# Shortest interatomic distance of TiSi2 (Fddd) as a function of pressure: locating a target value

This section determines, by r2SCAN calculations in the unnamed plane-wave code, the pressure that brings the shortest interatomic distance of TiSi2 (Fddd) to 2.502 Å with a tolerance of 0.004 Å. Only the settings -2, -1, 0, 0.9, 2.1, 4.5, 9, 15, 22.5 and 30 GPa are available for these runs.

The search begins at 0 GPa, where the value is 2.519 Å. The value so far is too high. Since pressure usually brings the atoms closer together, the next setting lies on the side this indicates, and 0.9 GPa gives 2.515 Å. The last two points, joined by a straight line, meet the target at around 3.83 GPa. Taking the nearest available setting, 4.5 GPa, the result is 2.500 Å. The target is reached to within tolerance, and the search ends.

The runs described above are listed in the table below in the order in which they were carried out.

```
pressure (GPa)  shortest distance (Å)
0                               2.519
0.9                             2.515
4.5                             2.500
```